## Finding the share of Ga replaced by Ti at which AlGa3O6 (R3) reaches a target mean nearest-neighbour distance

The question here is at which share of Ga replaced by Ti the mean nearest-neighbour distance of AlGa3O6 (R3) reaches 1.907 Å, within 0.001 Å. Calculations with PBEsol in VASP are used to answer it. Within this work, runs are possible at 0, 33.3, 66.7 and 100 % and at no other settings.

First, 66.7 % is tried, giving 1.920 Å. This is too high, and a single run does not show which way to go, so a second run is made at 33.3 %. It gives 1.917 Å. Although the last step moved toward the target, it fell short, and 0 % is tried next, giving 1.908 Å. With this value inside the tolerance, the search is complete after three runs.